### Minimum direct gap of ZrPbSeO2 (P4/mmm) as a function of pressure

Using ABINIT 10.8.3 with PBEsol, we search for the pressure that brings the minimum direct gap of ZrPbSeO2 (P4/mmm) to 0.99 eV within 0.01 eV. The accessible settings are restricted to 0, 3, 6 and 12 GPa.

A first calculation at 0 GPa yields 1.01 eV. The first run, at an extreme setting, gave a value too high, so only settings on one side remain. 6 GPa is next and gives 0.90 eV.

Bracketed by 0 GPa and 6 GPa, the target calls for a run at 3 GPa, which yields 0.96 eV. No setting meets the target of 0.99 eV. It lies between the results for the neighbours 0 GPa and 3 GPa, both outside tolerance. 0 GPa comes closest, at 1.01 eV, and a straight line between the two gives about 1.2 GPa.